Using the unnamed code with r2SCAN+rVV10, I determine which of 11 crystals that contain zinc has an effective hole mass of 0.6 mₑ, to within 0.1 mₑ, by calculating one candidate after another.

Known values of the minimum direct gap, from earlier calculations, for each candidate:

<table>
<tr><th>candidate</th><th>minimum direct gap (eV)</th></tr>
<tr><td>Zn2HgTe3 (P1)</td><td>0.7</td></tr>
<tr><td>ZnPbS2 (P6_3mc)</td><td>2.1</td></tr>
<tr><td>Zn5CdTe3Se3 (P3m1)</td><td>0.5</td></tr>
<tr><td>Zn2SiSnP4 (I-4)</td><td>1.7</td></tr>
<tr><td>Zn2AlInO5 (P6_3/mmc)</td><td>2.1</td></tr>
<tr><td>ZrTiZn2O6 (R3)</td><td>3.6</td></tr>
<tr><td>MgZnSi2N4 (Pc)</td><td>4.6</td></tr>
<tr><td>ZnPb2H6 (P2_1/c)</td><td>1.8</td></tr>
<tr><td>ZnInAsTe (R3m)</td><td>0.7</td></tr>
<tr><td>Zn2GeSnO6 (R3)</td><td>2.7</td></tr>
<tr><td>ZnSnSe2 (P-6m2)</td><td>0.8</td></tr>
</table>

Guide for the search: among crystals that contain zinc, earlier results show that a larger minimum direct gap mostly comes with a larger effective hole mass. The first candidate is Zn5CdTe3Se3, which gives 0.3 mₑ. The value is below the target. I move to ZnSnSe2, whose minimum direct gap is larger (0.8 eV), and obtain 0.4 mₑ. I estimate with a straight line through the last two results that the target lies at a minimum direct gap of about 1.4 eV. The nearest remaining candidate, Zn2SiSnP4 (1.7 eV), gives 0.3 mₑ. With Zn2SiSnP4, the value moved away from the target. This shows that the minimum direct gap is not the only thing that counts. I continue. With the result below the target, I go to a larger minimum direct gap and calculate ZnPbS2 (2.1 eV). It gives 0.6 mₑ. The result is close enough to 0.6 mₑ, so this crystal is my answer.